The question is which of 14 crystals that contain strontium comes within 0.900 Å³ of a volume per atom of 27.620 Å³. Calculations with PET-MAD-S 1.6 in UPET 0.3.1 check one candidate at a time. The mean atomic mass of each candidate, known beforehand, appears below.

```
candidate,structure,mean atomic mass (u)
SrBIF4,F-43m,43.05
Na2SrSiS4,I-42m,36.24
SrSn2Sb2,P-3m1,113.71
Ba2SrTiMoO8,R3m,48.78
Sr2HgSn,I4/mmm,123.64
SrHfS3,P3m1,72.46
BaSr2Sc2S6,I4mm,54.08
NaSr2AsI2,P-6m2,87.83
SrTaNb2C6,Cm,52.64
SrHfCl2,P-3m1,84.25
SrTl2PbI6,C2/m,146.50
Sr3Ge2As4,P2_1/c,78.65
SrHfBi2Sb2,Aem2,154.60
SrB6,Pm-3m,21.78
```

For crystals that contain strontium, earlier results link a higher mean atomic mass to a larger volume per atom in most cases. The search uses this to pick candidates. The first calculation treats NaSr2AsI2 and yields 35.533 Å³. That is too high, so the next candidate has a lower mean atomic mass: SrTaNb2C6, at 52.64 u. It gives 12.550 Å³. From a straight line through the last two points, the target falls at a mean atomic mass of about 75.71 u. We take Sr3Ge2As4 (78.65 u), the nearest one left, and get 27.600 Å³. That is within the tolerance, so this crystal is the one sought. The search stops here.